Matching a target formation energy within a set of crystals that contain niobium

This section searches 11 crystals that contain niobium for a formation energy of -0.34 eV/atom within 0.03 eV/atom. Each candidate is calculated in turn with SOGGA in VASP.

The table below collects the volume per atom of every candidate from earlier calculations.

```
candidate          volume per atom (Å³)
NbCu6Mo (P4/mmm)                 12.574
Nb3W (Fm-3m)                     16.798
Nb2CN (Imm2)                     10.858
TiNbCN (P4mm)                    10.157
Nb6AlSnC2 (Fm-3m)                15.653
NbV5Ni2 (P-4m2)                  12.822
NbAl6Mo (P4/mmm)                 15.168
TaNb3 (Fm-3m)                    17.420
Nb3Ni (Pm-3n)                    15.790
TaNbC2 (P-6)                     11.820
Nb2VNi (Ama2)                    14.627
```

Earlier results for crystals that contain niobium show that those with a larger volume per atom mostly have a higher formation energy. This guides the choice of candidates.

1. Our first calculation, for TaNb3, gives a formation energy of 0.00 eV/atom.
2. To bring the result down, we take a crystal with a smaller volume per atom, namely NbAl6Mo at 15.168 Å³. Its result is -0.34 eV/atom.

With this value within the tolerance, the search has found its crystal after two runs.